The aim is to find the thickness of a film with (001) faces at which the minimum direct gap of PbO2 (rutile) reaches 0.8 eV, within 0.1 eV. This is determined by a series of r2SCAN calculations in VASP 6.6.1. Within this study, a crystal can be evaluated at 3.4, 5.1, 6.8 and 8.5 Å only.

Starting at 6.8 Å, one obtains 0.4 eV.

This is below the target, and a single run does not show in which direction to move. A second run is therefore made at 5.1 Å, giving 0.7 eV.

The result lies within the tolerance, so the search is concluded.